Goal: a minimum direct gap of 1.7 eV, within 0.2 eV, among 9 crystals of space group R-3c that contain oxygen. One candidate per run, calculated with RPBE in GPAW. The structures were relaxed beforehand with PBEsol.

The mean atomic mass of each candidate is already known:

```
candidate,mean atomic mass (u)
LiBiO3,52.8
ZrPb4O6,92.4
In2O3,55.5
Y2O3,45.2
Ga2O3,37.5
Ba4ZrO6,67.0
Sc2O3,27.6
Al2O3,20.4
MgCO3,16.9
```

Earlier results for crystals of space group R-3c that contain oxygen indicate that those with a higher mean atomic mass mostly have a smaller minimum direct gap, and the search uses this. The search starts with Al2O3, whose minimum direct gap comes out as 6.2 eV. This is too high, so the next candidate has a higher mean atomic mass: Ba4ZrO6, with 67.0 u. It gives 3.4 eV. Too high. A candidate with a higher mean atomic mass is next, ZrPb4O6 (92.4 u), which gives 1.6 eV. The crystal therefore meets the target 1.7 eV, which completes the search.